The target is a volume per atom of 14.63 Å³ for Ru (hcp), within 0.06 Å³. The setting to vary is share of Ru replaced by Pd. Each run uses PBEsol in VASP 6.6.1. The settings at which a calculation may be performed are restricted to 0, 25, 50, 75 and 100 %.

The first run is at 0 %. It gives 13.31 Å³. An end setting was tried first, and the value was too low. The remaining settings all lie on one side of it. Next comes 25 %, which gives 13.60 Å³. The direction was right. The step was too short. So 50 % is next, and it gives 13.92 Å³. The last step went the right way but not far enough. So the next run is further on, at 75 %. It gives 14.22 Å³. The value moved toward the target. It did not reach it. A run at 100 %, further in the same direction, gives 14.60 Å³. This is within the tolerance. The search ends here.

The next table gathers the runs. Each row is one run, in the order it was made.

```json
[
  {"share replaced (%)": 0, "volume per atom (Å³)": 13.31},
  {"share replaced (%)": 25, "volume per atom (Å³)": 13.60},
  {"share replaced (%)": 50, "volume per atom (Å³)": 13.92},
  {"share replaced (%)": 75, "volume per atom (Å³)": 14.22},
  {"share replaced (%)": 100, "volume per atom (Å³)": 14.60}
]
```